**Search over share of Te replaced by Se for a set lattice parameter a of Cd2Pb3Te5 (C2/m)**

The question is which share of Te replaced by Se brings the lattice parameter a of Cd2Pb3Te5 (C2/m) to 13.4055 Å, within 0.0400 Å. Calculations with PBEsol in GPAW answer it. The available settings are 0, 20, 60, 80 and 100 %. No others can be run.

At 80 %, the first result is 13.2399 Å. The value is too low, and one run gives no direction. So the next run is at 20 %. It gives 13.7338 Å. A straight line through the last two results points to roughly 60 %. The next run uses 60 %, the nearest setting. It yields 13.4171 Å. This is within the tolerance. The search ends.